**Share of S replaced by Se as a control parameter for the volume per atom of Sn2Pb3S5 (C2/m)**

For Sn2Pb3S5 (C2/m), the share of S replaced by Se is sought at which the volume per atom comes to 28.34 Å³, with a tolerance of 0.10 Å³. The runs are r2SCAN calculations performed in VASP. The set of settings at which runs are possible is limited to 0, 40, 60, 80 and 100 %.

The search begins at 100 %, where the value is 28.62 Å³.

The search began at an extreme of the available settings. The value obtained there was too high, which leaves only settings on one side. Of these, 80 % is taken next and gives 28.36 Å³.

With this result inside the tolerance, the search ends.